We want to find, among 13 crystals that contain chlorine, a crystal whose band gap is 6.096 eV, allowing 0.300 eV. The band gap is calculated for one candidate after another with G0W0@PBEsol in VASP 6.6.1. The structures used here were not relaxed with the same method. They had been relaxed earlier with PBE. The table below lists the known mean atomic mass of each candidate.

| candidate | mean atomic mass (u) |
|---|---|
| YClO (P4/nmm) | 46.79 |
| CsRbCl2O6 (R3m) | 38.53 |
| LiCl (zinc blende) | 21.20 |
| Na2BrCl (P4/mmm) | 40.33 |
| Rb5ICl4 (P4/mmm) | 69.60 |
| CsLiBrCl (P4/nmm) | 63.80 |
| RbPbCl3 (cubic perovskite) | 79.80 |
| RbClO4 (F-43m) | 30.82 |
| Cs2Sn2IBrCl4 (P4/mmm) | 85.18 |
| LiCl (CsCl type) | 21.20 |
| CuCl (wurtzite) | 49.50 |
| LaYCl6 (P-6) | 55.06 |
| CsClO4 (F-43m) | 38.73 |

Among crystals that contain chlorine, a higher mean atomic mass has mostly gone with a smaller band gap in earlier results. We use this to decide which candidate to try.

We start with LaYCl6, which gives 6.935 eV.

We are above the target, so we move to a higher mean atomic mass and take CsLiBrCl (63.80 u). The result is 6.377 eV.

This is the crystal we were looking for, and the search ends here.